This protocol describes a search for the pressure at which the density of Al3Ga3Sb2N4 (P3m1) equals 5.394 g/cm³ within 0.020 g/cm³. All runs use rev-vdW-DF2 in VASP. Keep in mind that calculations are possible at 0, 2, 4 and 8 GPa and at no other settings.

We start at 8 GPa and obtain 5.698 g/cm³. Known from physics: pressure raises the density. With the current value too high, the search moves to 2 GPa and obtains 5.351 g/cm³. The target is enclosed by the runs at 2 GPa and 8 GPa. We therefore take 4 GPa, between the two, and obtain 5.466 g/cm³. Result of the search: no setting found. Neighbouring settings 2 GPa and 4 GPa give values on either side of the target of 5.394 g/cm³, and both are outside the tolerance. Closest setting: 2 GPa, at 5.351 g/cm³. Linear estimate for the target: about 2.7 GPa.